Search for a target volume per atom among crystals of three elements

Calculations with SevenNet-0 in SevenNet are used to identify, among 14 crystals of three elements, a crystal with a volume per atom of 14.62 Å³, within 0.60 Å³. Candidates are taken one at a time. The mean atomic mass of each candidate is already known and is listed below.

```
candidate          mean atomic mass (u)
Hf2TeN2 (P-3m1)                   102.5
LuHS (P4/nmm)                      69.3
Si3SnO8 (C2/m)                     27.6
TaAlO4 (Pnc2)                      45.3
Si2GeN4 (R3m)                      26.4
KAgO (I4/mmm)                      54.3
Na5In3O4 (I4/mmm)                  43.6
SrFe2As2 (I4/mmm)                  69.8
CoCuGe2 (Pmn2_1)                   66.9
Mg2Sb2O7 (C2/m)                    36.7
Hg2TeSe (P3m1)                    151.9
Zr2HfN3 (C2/m)                     67.2
SrCo2Ge2 (I4/mmm)                  70.1
Na5LiF6 (P-3m1)                    19.7
```

In selecting candidates, use was made of the observation that crystals of three elements with a higher mean atomic mass mostly have a larger volume per atom, according to earlier results.

1. The first calculation, for Hg2TeSe, yields a volume per atom of 33.99 Å³.
2. Since the result is too high, TaAlO4 is chosen next for its lower mean atomic mass of 45.3 u. Its calculated value is 10.41 Å³.
3. A straight line through the last two results puts the target at a mean atomic mass of about 64.3 u. Of the remaining candidates, CoCuGe2 comes nearest, with 66.9 u, and gives 13.94 Å³.
4. From the last two results, a linear estimate gives a mean atomic mass of roughly 71.1 u. The nearest remaining candidate, SrCo2Ge2, has 70.1 u and gives 18.01 Å³.
5. This result is too high, so a crystal with a lower mean atomic mass is taken next: LuHS, with 69.3 u. It gives 14.43 Å³.

This crystal is therefore the one sought.